Which of these 12 crystals of space group R3 has a minimum direct gap of 3.451 eV, within 0.200 eV? To find out, we calculate the minimum direct gap candidate by candidate, with HSE06@PBE in GPAW 26.7.0. Before these calculations, the structures were relaxed with a different method, r2SCAN.

For every candidate the mean atomic mass is known in advance, as listed below.

```
candidate   mean atomic mass (u)
La2LuAlO6                  57.58
Na2TaNbSe6                 79.37
Na2TaNbS6                  51.22
AlGa2InO6                  37.72
Na2TaNbO6                  41.58
Li7NbO6                    16.96
MgCdSn2O6                  47.01
HfZn2SnO6                  52.40
In5BN6                     55.75
CsKHfH6O6                  30.17
CsHgAs3O6                  59.48
Zr3Sn3N8                   52.99
```

Earlier results for crystals of space group R3 show that those with a higher mean atomic mass mostly have a smaller minimum direct gap. We use this to guide the choice of candidates. We start the search with In5BN6 and obtain 1.073 eV. This is too low, so we turn to a crystal with a lower mean atomic mass: AlGa2InO6, whose mean atomic mass is 37.72 u. It gives 4.556 eV. The last two results give a linear estimate. The target should lie at a mean atomic mass of about 43.44 u. Among those left, Na2TaNbO6 is closest at 41.58 u. It yields 4.704 eV. This result for Na2TaNbO6 lies further from the target, which the rule of thumb did not predict. So the mean atomic mass is only part of the picture, and we carry on. We are above the target, and a crystal with a higher mean atomic mass comes next: Na2TaNbS6, at 51.22 u. Its result is 2.030 eV. From a linear estimate based on the last two runs, the target should lie at a mean atomic mass near 46.10 u. The closest candidate left is MgCdSn2O6, with 47.01 u. Its result is 3.475 eV. The result lies within the tolerance, which makes this the crystal sought. No further candidates need to be checked.